Selection from crystals of three elements for a given effective hole mass

Which of 9 crystals of three elements has an effective hole mass of 0.31 mₑ, within 0.04 mₑ? Effective hole mass is calculated one candidate at a time with PBE in Quantum ESPRESSO. Earlier calculations give the minimum direct gap of each candidate:

```
candidate  structure  minimum direct gap (eV)
KBaI3           Pnma                     3.89
Ca3Br4F2      I4/mmm                     4.05
InAlN2            Cm                     1.09
NaAu3Se2       P-3m1                     1.23
MgZnBr4         Cmmm                     2.14
Al2GaP3           Cc                     1.99
Si2As2O       Cmc2_1                     1.43
Al4As3P           Cm                     1.76
Al3GaS6           R3                     2.06
```

Earlier results for crystals of three elements show that those with a larger minimum direct gap mostly have a larger effective hole mass. This guides the choice.

Beginning with Al4As3P, the result is 0.25 mₑ. That is too low, so the next candidate has a larger minimum direct gap: Al2GaP3, with 1.99 eV. It gives 0.30 mₑ. This crystal lies within tolerance of the target, and the search is complete.